The question is at which share of Zr replaced by Sn the lattice parameter a of Zr2Si2SO7 (Cm) comes to 9.299 Å, within 0.008 Å. The runs use r2SCAN in VASP. Only the settings 0, 25, 50, 75 and 100 % can be computed.

At 25 %, the first run gives 9.282 Å. Below the target. One point gives no direction. Second run at 75 %: 9.142 Å. This moved away from the target. Going the other way, to 0 %, gives 9.303 Å. This lies within the tolerance. The search is complete after three runs.